We ask at which biaxial strain in the (001) plane the density of Ta3WO8 (Cmmm) reaches 9.57 g/cm³, within 0.01 g/cm³, and answer this with PET-OMat-S calculations in UPET. Calculations are available only at the following settings: 0, +1, +2 and +3 %.

We begin at 0 %, where the calculation yields 9.66 g/cm³. The current value is too high, and the physics offers a clear guide here: stretching a crystal usually lowers its density. Following this, the search turns to +2 %, where the value is 9.47 g/cm³. A straight line through the last two runs reaches the target at about +0.9 %. The nearest available setting is +1 %, which gives 9.57 g/cm³. That result is close enough to the target, so no further runs are needed. In total the search took three runs.